Si7Ge4Sn3 (Cm): adjusting biaxial strain in the (010) plane to reach a target volume per atom

We look for the biaxial strain in the (010) plane that brings the volume per atom of Si7Ge4Sn3 (Cm) to 25.75 Å³, within 0.07 Å³, calculating each setting with PBE in VASP 6.6.1. We can only run the calculations at 0, +1.2, +2.4 and +3.6 %.

The search opens with a run at 0 %, which gives 24.30 Å³. The current value is too low. From physics, stretching a crystal usually gives it more volume. That points us to +1.2 %, and the run gives 24.75 Å³.

From the last two runs, a linear estimate points to +3.9 %. Rounding to the nearest available setting, we run at +3.6 % and obtain 25.70 Å³. That is within the tolerance, and the search ends after three runs.